### Finding the share of S replaced by Se that gives Na3BS3 (C2/c) the band gap we want

Suppose we want the band gap of Na3BS3 (C2/c) to be 2.457 eV, give or take 0.020 eV. What share of S replaced by Se is needed? Calculations with r2SCAN+D3(BJ), using GPAW, will tell us. We are limited to a fixed set of settings here, namely 0, 33.3, 66.7, 83.3 and 100 %, so no other values can be chosen.

We begin at 100 %, which gives 2.406 eV. Our first run sat at one end of the range of settings, and the value it gave was too low. The only way forward is towards the other end, so we try 66.7 % next and obtain 2.576 eV. A linear estimate from the last two runs points to about 90 %. The nearest setting we can use is 83.3 %, and it gives 2.453 eV. This is near enough to 2.457 eV, so we stop after three runs.